The question was at which pressure the minimum direct gap of Cs2TeI6 (Fm-3m) reached 1.731 eV, within 0.008 eV. We answered it with r2SCAN calculations in VASP. Runs were possible only at 0, 0.5, 1, 1.5 and 2 GPa.

The search began at 0 GPa, which gave 1.893 eV. The first run had used the setting at one end of the range. Its result was too high. Only settings on one side were left. The next was 1 GPa. It gave 1.790 eV.

A straight line through the last two runs reached the target at about 1.57 GPa. The nearest available setting was 1.5 GPa. It gave 1.758 eV. From the last two runs, a straight line gave about 1.92 GPa. We took 2 GPa, the closest available. It gave 1.730 eV. The result was close enough to the target of 1.731 eV. The search ended after four runs.